We want to find the pressure at which ZnSnAs2 (I-42d) has a lattice parameter c of 11.9556 Å, give or take 0.0200 Å. The runs use revPBE in SIESTA 5.4.2. The set of settings that can be run is fixed to 0, 1.5, 3 and 6 GPa.

To begin, we calculate at 6 GPa. The result is 11.7812 Å. We know that pressure usually shortens the lattice parameters. With the current value too low, the workflow steps to 1.5 GPa and obtains 12.0403 Å. The last two results, joined by a straight line, point to about 3.0 GPa. Running at the nearest available setting, 3 GPa, gives 11.9529 Å. This is within the tolerance of the target, so the search stops here.